### Required pressure for a given volume per atom of LiF (rock salt)

I need the pressure at which LiF (rock salt) has a volume per atom of 8.70 Å³, with a tolerance of 0.06 Å³. To find it I ran PBE calculations in the unnamed code at several settings. Runs are available only at -2, -1, 0, 0.9, 2.1, 4.5, 15, 22.5 and 30 GPa.

My first setting was 0 GPa, which gives 8.41 Å³. The value so far is too low. Since pressure lowers the volume per atom, I moved to -1 GPa, which gave 8.55 Å³. From the last two runs, a linear estimate points to about -2.07 GPa, so I chose -2 GPa as the nearest available setting. It gives 8.69 Å³. That meets the target within tolerance. I ended the search after three runs.